Setting the lattice parameter a of TaC (rock salt) by varying the share of Ta replaced by Nb

The aim here is to find the share of Ta replaced by Nb at which the lattice parameter a of TaC (rock salt) comes to 4.4797 Å, within 0.0020 Å. Each step is a PBE calculation run in CP2K. Since calculations could be done at 0, 25, 50, 75 and 100 % only, the question must be answered among these values.

At 25 %, the starting point, the result is 4.4699 Å. This is too low, and a single run does not tell us which way to move, so a second run is made at 50 %. It gives 4.4793 Å. This is within the tolerance, so the search ends here.